Screening point defects in crystals that contain aluminium for a target substitution energy

There are 11 point defects in crystals that contain aluminium. We need one with a substitution energy of 12.27 eV within 0.10 eV. Each candidate is run separately with MACE-MPA-0 in MACE 0.3.16.

From earlier calculations, the change in volume per atom of every candidate is known. It is listed below.

| candidate | crystal structure | defect | change in volume (%) |
|---|---|---|---|
| Al3GaAs2P2 | Pm | Pb-doped, cell of 32 atoms | 2.06 |
| AlGaAg2O4 | P-3m1 | Si-doped, cell of 32 atoms | -1.77 |
| AlPd | CsCl type | Au-doped, cell of 32 atoms | 0.70 |
| Al4GaSb4P | R3m | Ge-doped, cell of 40 atoms | 1.11 |
| Al2O3 | R-3c | As-doped, cell of 40 atoms | 7.68 |
| MnAl6 | Cmcm | Co-doped, cell of 28 atoms | -0.20 |
| AlInBAs3 | P3m1 | Cd-doped, cell of 24 atoms | -0.41 |
| Al3Pd4Ge | R3 | Si-doped, cell of 32 atoms | -0.63 |
| NbAlFe2 | Heusler | W-doped, cell of 32 atoms | -0.65 |
| AlCoAg | P3m1 | Li-doped, cell of 27 atoms | 0.20 |
| Sc3AlN4 | Pm-3m | S-doped, cell of 32 atoms | 3.25 |

Guide for the choice: among point defects in crystals that contain aluminium, a larger change in volume per atom has mostly come with a higher substitution energy in earlier results.

We start with Au-doped AlPd. Result: 1.13 eV.

Too low, so we look for a larger change in volume per atom. As-doped Al2O3 has 7.68 %. It gives 12.30 eV.

This is the crystal that was looked for. The search ends after two runs.